### Screening crystals of space group R32 for a chosen band gap

The question was which of 11 crystals of space group R32 came to a band gap of 4.40 eV, within 0.20 eV. Candidates were calculated one after the other with LDA in SIESTA 5.4.2. Structures used here came from an earlier relaxation with PBEsol.

Listed below is the mean atomic mass of each candidate, known in advance.

| candidate | mean atomic mass (u) |
|---|---|
| ScGaO3 | 33 |
| ScInO3 | 42 |
| ScAlO3 | 24 |
| SrHfAl2O6 | 42 |
| In5Sn | 115 |
| KLiNb2O6 | 33 |
| NaSr6LiIr2O12 | 51 |
| VMnO3 | 31 |
| Zr3Nb3Hg2 | 119 |
| MnZnO3 | 34 |
| VGaO3 | 34 |

Earlier results for crystals of space group R32 showed that those with a higher mean atomic mass mostly had a smaller band gap. This guided the choice of candidates. A first calculation on ScGaO3 gave a band gap of 3.84 eV. Result too low. Moved to a lower mean atomic mass with ScAlO3 (24 u): 4.30 eV. The value fell within the tolerance, so the search ended with this crystal.